### Shear strain between [110] and [001] as a control on the band gap of Si9Pb (I-4)

Calculations with GLLB-SC in GPAW are used to determine the shear strain between [110] and [001] at which Si9Pb (I-4) has a band gap of 0.607 eV, to within 0.030 eV. Structural relaxation had been carried out beforehand with r2SCAN, and these structures were used without change. No settings other than 0, +1.8, +3.6 and +5.4 % were considered in the runs.

We begin at 0 %, where the calculation yields 0.871 eV. Starting from an end setting, the search obtained a value above the target, so only settings on the opposite side remain under consideration. Of these, +1.8 % is taken next and gives 0.760 eV.

From a linear estimate based on the last two runs, the target should lie near +4.3 %. A run at the nearest available setting, +3.6 %, gives 0.587 eV. The run at +3.6 % gives 0.587 eV, which meets the target of 0.607 eV. In total, three runs were needed.